The aim is to find which of 13 crystals of space group P3m1 has a longitudinal speed of sound of 7.4 km/s, within 0.2 km/s. The longitudinal speed of sound is calculated for one candidate at a time with PBEsol in the unnamed code. For each candidate, the mean nearest-neighbour distance from earlier calculations is given below.

| candidate | mean nearest-neighbour distance (Å) |
|---|---|
| ZrNb2VN4 | 2.1532 |
| AuPd2Sn | 2.7247 |
| TiCuAg2 | 2.7060 |
| HfNbN | 2.1979 |
| Zr2Ta2CN | 2.2039 |
| Hf2NbCN2 | 2.2215 |
| AlGaSbP | 2.4386 |
| Hf2WCN2 | 2.2161 |
| TiV2MoN4 | 2.0742 |
| GaAlP2 | 2.3596 |
| MoSi2C3 | 1.9059 |
| TiAl2Rh | 2.6209 |
| Al3GaP2N2 | 2.0295 |

The candidates are crystals of space group P3m1. For such crystals of space group P3m1, earlier results link a larger mean nearest-neighbour distance with a lower longitudinal speed of sound in most cases. The choice relies on this link. For the first candidate, GaAlP2, the longitudinal speed of sound comes out as 6.8 km/s. Since the value is below the target, a crystal with a smaller mean nearest-neighbour distance is chosen next. This is Hf2WCN2 (2.2161 Å), which gives 6.1 km/s. Against the trend, Hf2WCN2 moves the result away from the target. The search continues, with mean nearest-neighbour distance treated as a guide rather than a rule. Since the value is below the target, a crystal with a smaller mean nearest-neighbour distance is chosen next. This is Al3GaP2N2 (2.0295 Å), which gives 7.5 km/s. The result matches the target of 7.4 km/s within the tolerance, so this crystal is the one sought.